## Locating the strain along [0001] under uniaxial stress at which CdSiCS (P3m1) reaches a target band gap

For CdSiCS (P3m1), we vary the strain along [0001] under uniaxial stress until the band gap matches 0.739 eV within 0.008 eV. All runs use PBE in FLEUR. The geometries stem from an earlier relaxation at the PBEsol level. The available settings are limited to -1.5, -1, -0.5 and 0 %.

At 0 %, the first calculation yields 0.681 eV. Because the first run already sits at the end of the available range and its result is too low, the search continues on the one remaining side with −0.5 %, which yields 0.739 eV. The result meets the target of 0.739 eV within the tolerance, so the search stops after two runs.